Calculations with PBE+D3 in SIESTA are used to track down the number of layers at which the band gap of GaSe (P-6m2) comes to 1.952 eV, allowing a margin of 0.050 eV. Because runs can only be performed at 1, 2, 3 and 4 layers, the question comes down to choosing among these settings.

The first run, at 4 layers, gives 1.016 eV.

The search began at the edge of the range, where the result turned out too low. That narrowed the options to settings on one side only, and the following run, with 3 layers, gives 1.137 eV.

Since the last step was on course but too small, the next run is placed further along, at 1 layer, and yields 1.951 eV.

At 1 layer, with 1.951 eV, the target is reached after three runs.

The following table brings all of the runs together, keeping the order in which they were done.

| layers | band gap (eV) |
|---|---|
| 4 | 1.016 |
| 3 | 1.137 |
| 1 | 1.951 |